### Searching crystals of space group Ibam that contain sulfur for a wanted formation energy

Goal: find a crystal among 8 crystals of space group Ibam that contain sulfur with a formation energy of -0.598 eV/atom ± 0.060 eV/atom. Each candidate gets its own PBE run in VASP.

The table lists the mean nearest-neighbour distance of each candidate, known from previous calculations.

```
candidate   mean nearest-neighbour distance (Å)
Cs2CdAu4S4                                 2.60
Na2CdAu4S4                                 2.48
Sr2SI2                                     3.04
Na2ZnS2                                    2.54
KAuS5                                      2.30
Sr2SBr2                                    2.95
K2CdAu4S4                                  2.54
Sr2SCl2                                    2.88
```

The choice leans on earlier results for crystals of space group Ibam that contain sulfur, where a larger mean nearest-neighbour distance has mostly meant a lower formation energy.

I started with KAuS5, which gives a formation energy of -0.347 eV/atom. That's too high, so next is a crystal with a larger mean nearest-neighbour distance: Na2CdAu4S4, at 2.48 Å. It gives -0.503 eV/atom. A straight line through the last two results puts the target at a mean nearest-neighbour distance of about 2.59 Å. Among the remaining candidates, Cs2CdAu4S4 comes nearest, at 2.60 Å. It gives -0.614 eV/atom. This crystal fits the target of -0.598 eV/atom. The search ends here.